# Candidate search by ionisation energy across films with (001) faces

This memo reports a search among 10 films with (001) faces for one with an ionisation energy of 5.14 eV, to within 0.10 eV. Candidates are calculated one after another with r2SCAN using GPAW. Prior to the calculations, each structure was relaxed with PBE. Below are the candidates with their band gap, obtained in earlier calculations.

| candidate | crystal structure | film | band gap (eV) |
|---|---|---|---|
| AgBr(001) | rock salt | 11.7 Å | 1.49 |
| SiO2(001) | rutile | 8.1 Å | 3.30 |
| Mg3Si3Se2O7(001) | – | 7 Å, Se at the surface | 1.46 |
| CaMgS2(001) | – | 10 Å, Ca at the surface | 3.10 |
| MgS(001) | – | 10 Å, Mg at the surface | 3.59 |
| GeO2(001) | P4_12_12 | 11.0 Å | 2.56 |
| Si(001) | diamond | 13.7 Å, H-capped | 1.24 |
| Hg(001) | – | 8 Å, Hg at the surface | 1.49 |
| MgCdS2(001) | – | 10 Å, Cd at the surface | 0.75 |
| Ge(001) | diamond | 13.0 Å, H-capped | 0.98 |

For films with (001) faces, earlier results link a larger band gap to a higher ionisation energy in most cases. The choice of candidates follows that trend.

A first calculation for SiO2(001) returns 7.20 eV.

Next, AgBr(001), picked for its smaller band gap of 1.49 eV because the last value was too high. It returns 5.78 eV.

The value is above target. A smaller band gap should help, so Ge(001) (band gap 0.98 eV) was run next and gives 4.80 eV.

From the last two results, a linear estimate calls for a band gap of roughly 1.16 eV. Next is Si(001), with 1.24 eV, returning 5.08 eV.

Target of 5.14 eV met. This crystal is the one the search was after.